For ScAlGa2N4 (P-42m), the pressure is adjusted until the minimum direct gap comes to 4.49 eV, within 0.03 eV. The minimum direct gap is calculated with G0W0@PBE in VASP 6.6.1. The input structures had been relaxed with PBEsol. Runs are available only at 0, 4, 8, 12 and 16 GPa.

The first run, at 0 GPa, gives 4.01 eV. The starting setting was the most extreme one available. Its value fell short of the target. Settings on the far side do not exist, so the search moved the other way. With 8 GPa, the value is 4.34 eV. A straight line through the last two results meets the target near 11.6 GPa. The run at 12 GPa gives 4.49 eV. This is within the tolerance of the target, so the search stops.